**Setting the density of states near the Fermi level of TaNb2N3 (Amm2) by thickness of a film with (010) faces**

I ran PBEsol in Quantum ESPRESSO 7.5 to find the thickness of a film with (010) faces at which TaNb2N3 (Amm2) reaches a density of states near the Fermi level of 0.914 states/eV per atom. The tolerance was 0.020 states/eV per atom. At the moment the only settings I can compute are 4.4, 5.9, 7.3 and 8.8 Å.

Starting at 8.8 Å, I got 0.514 states/eV per atom. My first run sat at the very end of the available settings. Its value came out too low. So the search can only move in one direction. I ran 5.9 Å next. The result is 0.578 states/eV per atom. The direction was right, the distance too short. The next run, at 4.4 Å, gives 0.926 states/eV per atom. That is within the tolerance, so the search stops here.